**Pressure and the lattice parameter a of LiTi8O13 (R-3)**

At which pressure does the lattice parameter a of LiTi8O13 (R-3) reach 7.5766 Å, within 0.0080 Å? CHGNet 0.3.0 calculations in the chgnet package are used to find out. Runs are available only at 0, 2, 4 and 8 GPa.

The first run, at 0 GPa, gives 7.7459 Å. The last result is too high. Given that pressure usually shortens the lattice parameters, the search continues with 4 GPa. The result there is 7.6390 Å. The last two results, joined by a straight line, point to about 6.3 GPa. We run the nearest available setting, 8 GPa, and obtain 7.5809 Å. The result matches the target of 7.5766 Å within the tolerance, so the search stops after three runs.